The question here is at which biaxial strain in the (0001) plane the minimum direct gap of Sc3In2N5 (R-3m) reaches 1.722 eV, within 0.010 eV. We answer it with PBE calculations in VASP. The available settings are limited to -1.5, -0.75, 0, +0.75 and +1.5 %.

The first calculation is done at +1.5 %. It comes out at 1.956 eV. The value from the first run, made at one end of the range of settings, is too high. The remaining candidates all lie on one side of it. Taking 0 % next, we get 1.847 eV. Drawing a straight line through the last two results, we expect the target near −1.72 %. We take the closest available setting, −1.5 %, and get 1.725 eV. The result is close enough to the target, so we are done after three runs.